At which share of Sn replaced by In does the lattice parameter a of SiSn2Pb (Pmm2) reach 4.4942 Å, within 0.0100 Å? To answer this, we ran PET-OMat-S calculations in UPET. Keep in mind that results exist only at 0, 6.25, 12.5 and 25 %.

The search begins at 12.5 %, with a result of 4.3893 Å. Too low so far. To see which way the value moves, we add a run at 0 %, which gives 4.4976 Å. That is within the tolerance, so the search stops here. Between the runs, an interpolated estimate for exactly 4.4942 Å is about 0.39 %.